# Finding the biaxial strain in the (001) plane that gives LaCuSO (P4/nmm) a chosen minimum optical phonon frequency

The aim here is to find the biaxial strain in the (001) plane at which the minimum optical phonon frequency of LaCuSO (P4/nmm) comes to 61.0 cm⁻¹, within 0.5 cm⁻¹. Each step is a PBEsol calculation run in VASP. Since calculations could be done at -2, -1, 0, +1 and +2 % only, the question must be answered among these values.

The search opens with a run at 0 %, which gives 69.7 cm⁻¹. This is too high, and a single run does not tell us which way to move, so a second run is made at −2 %. It gives 70.1 cm⁻¹. The last step went the wrong way, so the next run is at +2 %, on the other side. It gives 60.7 cm⁻¹. Since this is within the tolerance of the target value, the search is complete after three runs. If we interpolate between the runs, we find that precisely 61.0 cm⁻¹ corresponds to about +1.93 %.